Finding the pressure that gives Cr2MoCN2 (Amm2) a chosen volume per atom

The question here is at which pressure the volume per atom of Cr2MoCN2 (Amm2) reaches 8.55 Å³, to within 0.01 Å³. We answer it with PBEsol calculations in VASP. The available settings are 0, 2, 4 and 6 GPa. Any answer therefore has to be one of these values.

At 6 GPa, the starting point, the calculation yields 8.48 Å³. The result so far is too low. Since pressure lowers the volume per atom, the next setting should lie on the side that corrects this, so we ran 4 GPa, which gave 8.52 Å³. A straight line through the last two runs reaches the target at about 2.5 GPa. The nearest available setting is 2 GPa, which gives 8.57 Å³. Here the search stops without success. Settings 2 GPa and 4 GPa sit next to each other, and their results fall on either side of 8.55 Å³, but neither is close enough. The nearer one is 2 GPa, which gave 8.57 Å³. Drawing a straight line between the two results puts the target at roughly 2.8 GPa.